## Finding a crystal with a chosen minimum direct gap among crystals that contain molybdenum

Which of 13 crystals that contain molybdenum has a minimum direct gap of 0.69 eV, within 0.10 eV? We calculate the minimum direct gap with r2SCAN in VASP, one candidate at a time. The atomic positions and cell shapes were relaxed in advance, using PBE.

The mean atomic mass of the candidates is already available and is listed here.

```
candidate  structure  mean atomic mass (u)
HfMoO5          I4mm                    51
Li2TiMoO6       Pmm2                    25
MoTeSO9         Amm2                    33
W3MoO12           P4                    52
Cr2MoSi6        C222                    41
MoGePbO6        P312                    52
Na2MoSe4       P-62m                    65
Li2TiMoO6         R3                    25
MoTeO6        P4/mmm                    40
InAgMo2O8        I-4                    45
Cr2MoGe6        C222                    71
W3MoO12         Pmm2                    52
Li2ZrMoO6         R3                    30
```

When choosing among crystals that contain molybdenum, it helps that a higher mean atomic mass has mostly gone with a smaller minimum direct gap in earlier results for such crystals. We let this guide the search. The search opens with Li2ZrMoO6, whose calculated minimum direct gap is 3.03 eV. The result is above the target. We therefore move to a higher mean atomic mass and try Na2MoSe4 (65 u), which gives 0.25 eV. The value lies below the target, so we turn to W3MoO12 (P4), whose mean atomic mass of 52 u is lower. It comes out at 0.67 eV. This crystal matches the target of 0.69 eV, so the search ends after three runs.